# Finding the pressure at which ReMoP2Cl2 (P-6m2) reaches a target lattice parameter a

The task is to bring the lattice parameter a of ReMoP2Cl2 (P-6m2) to 2.969 Å, within 0.001 Å, by changing the pressure. Each run is a PBE+D3(BJ) calculation in VASP. Only a fixed set of settings can be used. These are 0, 1, 2, 3 and 4 GPa.

We begin with 0 GPa and obtain 2.983 Å.

From physics we know that pressure usually shortens the lattice parameters. The current value is too high, so we move to 2 GPa. The result is 2.969 Å. This is close enough to 2.969 Å. The search ends after two runs.